What pressure brings the minimum direct gap of In2Ge2O7 (C2/m) to 2.2 eV, within 0.1 eV? This was settled by calculations with LDA, using SIESTA. All structures used here had first been relaxed with PBEsol. No runs can be made at settings other than 0, 5, 10 and 15 GPa.

The first run, at 0 GPa, gave 1.9 eV.

Since the first run already used an extreme setting and its value came out too low, the search could only continue in one direction. The next run was made at 5 GPa, which gave 2.1 eV. With this result the target of 2.2 eV is reached within the tolerance, and the search was ended after two runs.